# Biaxial strain in the (0001) plane needed for a chosen maximum atomic spin moment in LaFeO3 (R-3c)

Which biaxial strain in the (0001) plane brings the maximum atomic spin moment of LaFeO3 (R-3c) to 3.62 μB? We accept results within 0.01 μB. Each run is done with VASP at the PBE level. The list of possible settings is fixed: -4.5, -3, -1.5 and 0 %. Runs at other settings are not possible.

The search begins at 0 %, with a result of 3.72 μB.

The opening run used one end of the settings. Its value is above what we want. Only the settings on one side can help now. With -3 %, the result is 3.68 μB.

Not far enough yet. Continuing in the same direction, we try -4.5 %. This gives 3.62 μB.

The result falls within the tolerance. The search is done, with three runs in total.